This entry seeks a crystal with a maximum zone-centre phonon frequency without LO shift of 710.6 cm⁻¹, within 20.0 cm⁻¹, among 10 crystals of space group P-62m. Each candidate is calculated in turn with PBEsol, using GPAW.

Earlier calculations give the bulk modulus of every candidate, as set out in the following table.

```json
[
  {"candidate": "Ta2VN3", "bulk modulus (GPa)": 333.18},
  {"candidate": "Ga2InTl3C3", "bulk modulus (GPa)": 69.83},
  {"candidate": "Ta2NbP3", "bulk modulus (GPa)": 210.74},
  {"candidate": "BaLiP", "bulk modulus (GPa)": 40.28},
  {"candidate": "Ti3Ta3SiGe2", "bulk modulus (GPa)": 186.38},
  {"candidate": "NaSrSb", "bulk modulus (GPa)": 31.64},
  {"candidate": "Ti3Nb3SiGe2", "bulk modulus (GPa)": 176.63},
  {"candidate": "Zr3Ti3SiGe2", "bulk modulus (GPa)": 143.51},
  {"candidate": "YGaPb", "bulk modulus (GPa)": 60.65},
  {"candidate": "Ca3Ag3AsP2", "bulk modulus (GPa)": 76.54}
]
```

The choice is guided by earlier results for crystals of space group P-62m, in which a higher bulk modulus is mostly accompanied by a higher maximum zone-centre phonon frequency without LO shift.

NaSrSb is taken first. Its maximum zone-centre phonon frequency without LO shift is 200.8 cm⁻¹.

The result falls short of the target. The next candidate is therefore Ta2VN3, whose bulk modulus is higher at 333.18 GPa, and it yields 722.2 cm⁻¹.

With the target of 710.6 cm⁻¹ met within the tolerance, the search ends here, after two runs, with this crystal.